Goal: find the biaxial strain in the (0001) plane at which the mean nearest-neighbour distance of Li2BrCl (P3m1) reaches 2.4187 Å, within 0.0010 Å. Calculations with r2SCAN in the unnamed code. The available settings are -1, 0, +1 and +2 %, and no others can be run.

The starting run, at 0 %, yields 2.4052 Å. Current result: too low. Because stretching a crystal usually moves its atoms apart, +1 % is the setting to try next. The run gives 2.4117 Å. Straight-line estimate: +2.1 %. Next run at +2 %, the nearest available, returns 2.4181 Å. Close enough to the target of 2.4187 Å. Search finished.